Goal: find the strain along [0001] under uniaxial stress at which the mean nearest-neighbour distance of NiSb (NiAs type) equals 2.516 Å to within 0.003 Å. Method: LDA calculations in GPAW. The available settings are -2, -1, 0, +1 and +2 %. Values between them cannot be run.

The first run, at 0 %, gives 2.536 Å.

At this point the result is too high. It is known that stretching a crystal usually moves its atoms apart. Applying this, the next setting is -1 %, and the run gives 2.524 Å.

A straight line through the last two runs reaches the target at about -1.7 %. The nearest available setting is -2 %, and it gives 2.511 Å.

The target of 2.516 Å lies between the results of -2 % and -1 %. These two settings are neighbours, so there is nothing left to try between them, and neither result is within the tolerance. The closer result belongs to -2 %, at 2.511 Å. By linear interpolation, the target would be reached at about -1.6 %.

The runs described in this section appear in the table below, in the order in which they were carried out.

```
strain (%)  mean nearest-neighbour distance (Å)
0                                         2.536
-1                                        2.524
-2                                        2.511
```